The aim is to find, among 14 films with (11-20) faces, a crystal whose ionisation energy is 3.982 eV within 0.090 eV. Each candidate is calculated in turn with PBEsol in Quantum ESPRESSO. For each candidate, the band gap has been calculated before. These values are summarised in the table that follows.

| candidate | crystal structure | film | band gap (eV) |
|---|---|---|---|
| BeCdSeS(11-20) | R3m | 3.9 Å | 2.8 |
| In3Sb2As(11-20) | P3m1 | 9.0 Å | 0.7 |
| MgTiIn2N4(11-20) | P-6m2 | 7.0 Å | 0.8 |
| LiNbS3(11-20) | R-3 | 12.3 Å | 1.0 |
| HfSiC2(11-20) | P6_3mc | 5.0 Å | 0.2 |
| SrCa3O4(11-20) | R-3m | 5.2 Å | 1.4 |
| SiGeSn2(11-20) | R3m | 4.3 Å, H-capped | 1.7 |
| GaInSbP(11-20) | R3m | 6.4 Å | 0.2 |
| Al2GaP3(11-20) | P3m1 | 9.7 Å | 0.9 |
| SrMoSnO6(11-20) | P312 | 8.0 Å | 1.5 |
| Al5Ga3In2N10(11-20) | – | 8 Å, In at the surface | 1.4 |
| Zn3Te2S(11-20) | P3m1 | 8.3 Å | 1.8 |
| Ge4SnTe4S(11-20) | R3m | 6.3 Å | 0.4 |
| Al3In2As2P3(11-20) | R3m | 4.0 Å | 1.9 |

For films with (11-20) faces, earlier results link the band gap to the ionisation energy. Those with a larger band gap mostly have a higher ionisation energy. The search makes use of this trend.

For Al3In2As2P3(11-20), the first candidate, the ionisation energy is 5.642 eV. Too high a result calls for a smaller band gap. The candidate MgTiIn2N4(11-20), at 0.8 eV, gives 4.697 eV. The value lies above the target. The next choice is HfSiC2(11-20), with a smaller band gap of 0.2 eV. It gives 3.929 eV. This value is within the tolerance. The search ends with this crystal, after three runs.